### On the Young's modulus of crystals of space group Pmmm and the search for a target value

The aim is to find, among 13 crystals of space group Pmmm, a crystal whose Young's modulus equals 325.8 GPa to within 20.0 GPa. Candidates are evaluated successively by r2SCAN calculations with VASP.

The following table gives the formation energy of the candidates, taken from previous calculations.

| candidate | formation energy (eV/atom) |
|---|---|
| Hf2SiSnO8 | -2.975 |
| Sn4TeSe2S | -0.347 |
| VNi4Mo | -0.132 |
| Si3SnO8 | -2.484 |
| Pb4SeS3 | -0.672 |
| Pb4Te3Se | -0.540 |
| Pb4Te2SeS | -0.535 |
| SnSiO4 | -2.149 |
| VPdPt | -0.458 |
| TiSi3O8 | -2.954 |
| AgPtW3Mo3 | 0.250 |
| AlNiCuIr | -0.425 |
| Si3GeO8 | -2.626 |

As earlier results for crystals of space group Pmmm show, candidates whose formation energy is higher usually have a Young's modulus that is lower. The search is steered by this trend. The search starts with Pb4Te2SeS, which gives 69.2 GPa. The value lies below the target. The next candidate, Si3GeO8, has a lower formation energy of -2.626 eV/atom and gives 496.9 GPa. The linear estimate based on the preceding two results gives a formation energy of roughly -1.790 eV/atom. We therefore calculate SnSiO4 (-2.149 eV/atom), the closest remaining candidate, and obtain 321.1 GPa. This identifies the crystal sought, and no further candidates need to be examined.